Which of 8 crystals of four elements has an effective hole mass of 1.2 mₑ, within 0.1 mₑ? Candidates are calculated one at a time with r2SCAN+D3(BJ)-ATM in the unnamed code.

The following band gaps come from earlier calculations on the candidates.

| candidate | structure | band gap (eV) |
|---|---|---|
| ZrSi2GeO8 | Pm | 2.1 |
| YTaSi2O8 | I-4m2 | 3.9 |
| MgCdSi2P4 | I-4 | 1.7 |
| Ti3Br4Cl2F6 | C2/m | 1.0 |
| Ga4Te2SeS | Cm | 1.1 |
| MgZn3Cd2O6 | P31m | 1.1 |
| NaLaZr2O6 | Amm2 | 3.9 |
| ZrPtSe2S2 | P2/m | 0.7 |

For crystals of four elements, the effective hole mass is mostly larger where the band gap is larger, according to earlier results. The next candidate is chosen on this basis.

The search starts with YTaSi2O8, whose effective hole mass comes out as 2.5 mₑ.

The result lies above the target, so the search moves to a smaller band gap. MgCdSi2P4, at 1.7 eV, gives 0.4 mₑ.

Since the value is too low, the next candidate is ZrSi2GeO8, whose band gap is larger (2.1 eV). Result: 1.7 mₑ.

After three runs, the search stops with no crystal found. The results and the guiding rule place the required band gap between 1.7 eV and 2.1 eV. None of the remaining candidates lies there, and the nearest value obtained is 1.7 mₑ, for ZrSi2GeO8.